# Search over pressure for a target minimum direct gap of Mn2PCl (R-3m)

Runs with PBE in VASP were carried out on Mn2PCl (R-3m) to find the pressure that gives a minimum direct gap of 0.79 eV, within 0.02 eV. The runs are limited to 0, 1.5, 3, 4.5 and 6 GPa, and no other settings can be calculated.

A first run was made at 0 GPa, giving 1.02 eV. Since the first run, at an extreme setting, gave a value that was too high, the settings on one side only are left. The next run is made with 1.5 GPa, giving 0.93 eV.

A linear estimate from the last two runs places the target near 3.8 GPa. The closest available setting is 4.5 GPa, where 0.79 eV was obtained. The result lies within the tolerance of the target, and no further runs are made. In total, three runs were required.